There are 9 crystals that contain scandium to choose from. We want a band gap of 2.63 eV, with a tolerance of 0.20 eV. VASP computes one candidate at a time with optB88-vdW. A separate relaxation with PBEsol gave the crystal structures.

The table below lists the known mean atomic mass of each candidate.

```
candidate	structure	mean atomic mass (u)
ScInTe2H2	Pmm2	69.5
ScMnCo	Imma	52.9
ScH2F	P4/mmm	16.5
ScGaO3	R3c	32.5
LaScO3	Pnma	46.4
ScGaO3	R-3	32.5
ScInN2	I4_1/amd	46.9
Sc3GaN4	R-3m	32.6
ScAl2N3	I-4m2	23.5
```

Earlier results for crystals that contain scandium show a pattern. Those with a higher mean atomic mass mostly have a smaller band gap. This guides the choice. The search begins with ScMnCo. It gives 0.00 eV. The result lies below the target. So we move to a lower mean atomic mass. ScAl2N3, with 23.5 u, gives 2.54 eV. The result meets 2.63 eV. So this crystal is the answer.